**A target density of states near the Fermi level among crystals of space group C2/m that contain carbon**

Which of 12 crystals of space group C2/m that contain carbon reaches a density of states near the Fermi level of 0.39 states/eV per atom, within 0.01 states/eV per atom? We answer by computing candidates in turn with r2SCAN in GPAW. The table gives the mean nearest-neighbour distance of the candidates, taken from earlier calculations.

```
candidate   mean nearest-neighbour distance (Å)
ZrVC2                                     2.177
TaNb3C4                                   2.229
Hf2TaNb2C5                                2.252
Ti2Ta3C5                                  2.185
Ta3W2C5                                   2.162
Ta3Nb2C5                                  2.224
WCO                                       1.892
Ta2NbW2C5                                 2.174
TaNbC2                                    2.215
Ti2Cr2C3                                  1.988
Hf2TaNbC4                                 2.258
WCS                                       2.069
```

The choice of candidates follows a trend in earlier results for crystals of space group C2/m that contain carbon. There, a larger mean nearest-neighbour distance mostly comes with a lower density of states near the Fermi level.

1. We compute Hf2TaNbC4 first and obtain 0.28 states/eV per atom.
2. Since the value is below the target, we try Ta3W2C5, with a smaller mean nearest-neighbour distance of 2.162 Å. This gives 0.34 states/eV per atom.
3. By a linear estimate, the target corresponds to a mean nearest-neighbour distance of about 2.082 Å. WCS, at 2.069 Å, is the nearest remaining choice. It yields 0.39 states/eV per atom.

This lies within the tolerance, so this crystal is the one looked for.